Search over pressure for a chosen density in PdPbS2 (Imma)

This section records a search for the pressure that brings the density of PdPbS2 (Imma) to 7.45 g/cm³, with a tolerance of 0.06 g/cm³. All runs use PW91 in SIESTA. Calculations are available only at the following settings: 0, 2, 4 and 8 GPa.

The first setting tried is 2 GPa, and the value there is 7.19 g/cm³.

The next run uses 8 GPa and gives 7.96 g/cm³. This choice follows from the value so far being too low, since pressure raises the density.

On a straight line through the two latest runs, the target falls at about 4.0 GPa. At 4 GPa, the nearest setting, the value is 7.49 g/cm³.

This is within the tolerance, and the search ends after three runs.